For NbCoSn (half-Heusler), the biaxial strain in the (001) plane is sought at which the in-plane stress equals 4.8 GPa, with a tolerance of 0.5 GPa. The values are obtained from calculations with PBE in Quantum ESPRESSO 7.5. For this purpose, computations are limited to the values -1.5, -0.75, +0.75 and +1.5 %.

At -1.5 %, the first run produces a value of -5.1 GPa.

The result so far is too low. The relation that more stretching needs more tensile stress determines the side on which the search continues, and the calculation at +0.75 % yields 2.4 GPa.

A linear estimate based on the last two results places the target near +1.47 %. The run is therefore made at +1.5 %, the closest available setting, and yields 4.6 GPa.

With this result the target of 4.8 GPa is met within the tolerance, and the search is complete.